Among 12 sheets that contain bromine, the aim was to find one with an electron affinity of 6.00 eV, within 0.07 eV. Each candidate was calculated separately with rev-vdW-DF2 in VASP. The following table gives the mean nearest-neighbour distance of the candidates, which had been calculated earlier.

\begin{tabular}{lrr}
\hline
candidate & form & mean nearest-neighbour distance (Å) \\
\hline
WMoBr4O4 & single layer & 2.0562 \\
CrCoS2Br2 & single layer & 2.3458 \\
MnZnBr4 & 2 layers & 2.6475 \\
AlTlBr4 & single layer & 2.6341 \\
NiSnBr6 & 2 layers & 2.5548 \\
GaSBr & single layer & 2.4644 \\
NbS2Br2 & 2 layers & 2.3996 \\
CdBr2 & 2 layers & 2.8026 \\
CrSBr & single layer & 2.4211 \\
BiBrO & single layer & 2.6235 \\
CoBr2 & parallel, Br over Br & 2.5662 \\
Ge2PBr & single layer & 2.4998 \\
\hline
\end{tabular}

Earlier results showed a trend for sheets that contain bromine: those with a larger mean nearest-neighbour distance mostly had a smaller electron affinity. This guided which candidate was tried.

The first calculation was for Ge2PBr, and the result was 4.46 eV. Because the result was too low, the search turned to a smaller mean nearest-neighbour distance. WMoBr4O4, with a mean nearest-neighbour distance of 2.0562 Å, gave 6.00 eV. Since this was close enough to 6.00 eV, this crystal was the one looked for and the search ended after two runs.